The target is a volume per atom of 16.503 Å³ for ScTi4TaGa8 (C2/m), with a tolerance of 0.010 Å³. The strain along [001] under uniaxial stress is varied between runs, each calculated with PBE in GPAW. At settings other than -3, -2, -1 and 0 %, no runs could be done.

The search begins at 0 %, where the result is 16.654 Å³. It is known that stretching a crystal usually gives it more volume. With the current value too high, the search therefore moves to -2 %, where the result is 16.503 Å³. This result is close enough to the target of 16.503 Å³, so the search stops here, after two runs in total.